# Finding a crystal with a chosen Debye temperature among crystals that contain oxygen

We search 9 crystals that contain oxygen for a Debye temperature of 229.63 K, allowing 20.00 K either way. One candidate at a time, the Debye temperature is calculated with PBE+D3 in CP2K.

The following table gives the known mean atomic mass for every candidate.

```
candidate        mean atomic mass (u)
Mg3CdO4 (Pm-3m)                  31.2
LuBiO3 (P3m1)                    86.4
Ba2O3 (I4_1md)                   64.5
MgO (rock salt)                  20.2
ZnO (P4_2/mnm)                   40.7
ZnO (wurtzite)                   40.7
CdO (rock salt)                  64.2
MgCdO2 (P4/mmm)                  42.2
TeSO6 (R-3)                      32.0
```

When choosing among crystals that contain oxygen, it helps that a higher mean atomic mass has mostly gone with a lower Debye temperature in earlier results for such crystals. We let this guide the search.

Our first calculation is for TeSO6, with a result of 718.74 K. That is too high, so next we take a crystal with a higher mean atomic mass: Ba2O3, whose mean atomic mass is 64.5 u. It gives 261.97 K. The value lies above the target, so we turn to LuBiO3, whose mean atomic mass of 86.4 u is higher. It comes out at 222.69 K. With that, this crystal meets the target of 229.63 K, and no further candidates need checking.